### Solution: choosing among crystals of four elements by minimum direct gap

Problem: which of 9 crystals of four elements has a minimum direct gap of 1.055 eV, to within 0.200 eV? We calculate the minimum direct gap with GLLB-SC in GPAW, one candidate at a time. We did not relax the structures again, since they had already been relaxed with PBEsol. Below is the mean atomic mass of each candidate, known before the search starts.

| candidate | structure | mean atomic mass (u) |
|---|---|---|
| BaAlSiH | P3m1 | 48.4 |
| MgHg2SeS2 | I-4m2 | 94.8 |
| ZnAlGaO4 | Imma | 32.3 |
| MgCdHF3 | Cmcm | 32.5 |
| TlPbI2Br | Pmmm | 149.1 |
| Y2MoGeS8 | I-4m2 | 50.2 |
| Li2NbBiO6 | R3 | 41.2 |
| Zn2CdSe2S | P3m1 | 72.2 |
| Cd2HgSeS2 | I-4m2 | 94.8 |

In earlier work on crystals of four elements, crystals with a higher mean atomic mass mostly had a smaller minimum direct gap. We rely on this trend, within crystals of four elements, to pick the next candidate.

1. Our first candidate, ZnAlGaO4, gives 5.597 eV.
2. The value exceeds the target. Next is MgHg2SeS2, with a higher mean atomic mass, namely 94.8 u. The calculation gives 1.026 eV.

That makes it the crystal we set out to find.